Which of 11 crystals of four elements has a minimum direct gap of 2.46 eV, within 0.09 eV? To answer this, the candidates are calculated one at a time with AM05 in ABINIT. Before these calculations, the structures were relaxed with PBEsol.

The table lists each candidate with its mean atomic mass, which is already known.

| candidate | mean atomic mass (u) |
|---|---|
| Ca2ZrTiO6 (Fm-3m) | 32 |
| LuZnAgP2 (P3m1) | 82 |
| AlGa3Sb2P2 (Pmm2) | 68 |
| Ba2ZrTiO6 (P4/mmm) | 51 |
| KScTi2O6 (P4/mmm) | 28 |
| Ba2ZrTiO6 (Fm-3m) | 51 |
| Al4SbAsP2 (Pmm2) | 46 |
| Sr2ZrTiO6 (Fm-3m) | 41 |
| Mg2ZrTiO6 (Fm-3m) | 28 |
| ScAlMgO4 (R3m) | 23 |
| ZnSiSbAs (I2_12_12_1) | 73 |

Earlier results for crystals of four elements show that those with a higher mean atomic mass mostly have a smaller minimum direct gap. This guides the choice.

The first calculation is for Ba2ZrTiO6 (Fm-3m). Its minimum direct gap is 2.34 eV.

This lies below the target. A crystal with a lower mean atomic mass is tried next: Al4SbAsP2, at 46 u. The result is 0.67 eV.

The value for Al4SbAsP2 does not follow the rule of thumb. It moved away from the target. Other factors besides the mean atomic mass matter. The search continues. We are below the target and move to ScAlMgO4, whose mean atomic mass of 23 u is lower. This gives 4.41 eV.

A straight line through the last two results puts the target at a mean atomic mass of about 35 u. Of the candidates left, Ca2ZrTiO6 comes nearest, at 32 u. It gives 2.50 eV.

The value is close enough to 2.46 eV. This crystal is therefore the answer.